## Finding the biaxial strain in the (0001) plane that gives AlGa3O6 (R3) a chosen volume per atom

Which biaxial strain in the (0001) plane gives AlGa3O6 (R3) a volume per atom of 9.517 Å³, within 0.010 Å³? This is found by calculation, with PET-OMAD-S in UPET 0.3.1. Runs are possible only at -0.8, 0, +0.8 and +1.6 %.

The search begins at 0 %, which gives 9.423 Å³. So far the result is too low. It is known that stretching a crystal usually gives it more volume. The search therefore moves to +1.6 %, which gives 9.616 Å³. A straight line through the two latest points meets the target at roughly +0.78 %. Next is +0.8 %, the nearest available, giving 9.519 Å³. That meets the target of 9.517 Å³ within the tolerance, so no further runs are needed.

Summary of every run, earliest first.

```
strain (%)	volume per atom (Å³)
0	9.423
1.6	9.616
0.8	9.519
```